We seek, among 14 crystals that contain zirconium, a crystal whose mean nearest-neighbour distance is 2.276 Å, to within 0.040 Å. Candidates are calculated one after another with LDA in VASP.

The table below lists the mean atomic masses of the candidates, which are already known.

```
candidate        structure  mean atomic mass (u)
ZrHfSe4               P2/m                    98
ZrRuPb2O6             Pmm2                    70
ZrSi2O6               C222                    27
Zr2TiSnPb4O12         I4mm                    68
CaZrO3                P3m1                    36
BaCaZr2O6               Pm                    46
Zr2HfS6              P-3m1                    61
MgZrTlIr             F-43m                   128
ZrTeSe                P3m1                    99
ZrHf2CN2              Imm2                    81
ZrMo2          cubic Laves                    94
ZrN              rock salt                    53
ZrHfPb2O6             Pmm2                    78
Zr3Si3N8               P-6                    34
```

For crystals that contain zirconium, previous results link the two properties. A higher mean atomic mass usually comes with a larger mean nearest-neighbour distance. This guides the choice.

We begin with CaZrO3, which gives 2.123 Å. The value lies below the target. A higher mean atomic mass is called for, and BaCaZr2O6, at 46 u, gives 2.143 Å. The next candidate, ZrN, has a higher mean atomic mass of 53 u, since the last result was too low. It gives 2.265 Å. This meets the target of 2.276 Å within the tolerance. The crystal sought has been found after three runs.